Calculations with HSE06 in the unnamed code are used to find the pressure at which the mean nearest-neighbour distance of SiGe (P3m1) comes to 2.388 Å, allowing a deviation of 0.002 Å. Calculations can be performed only at the following settings: 0, 1.5, 3, 4.5 and 6 GPa.

A first calculation at 4.5 GPa yields 2.364 Å. The next run uses 3 GPa and gives 2.376 Å. This setting was chosen because the value so far was too low, and pressure usually brings the atoms closer together.

On a linear estimate from the preceding two runs, the target should be met near 1.5 GPa. The next run is at 1.5 GPa, the nearest setting available, and gives 2.388 Å. The result is thus close enough to the target, and the search is complete after three runs.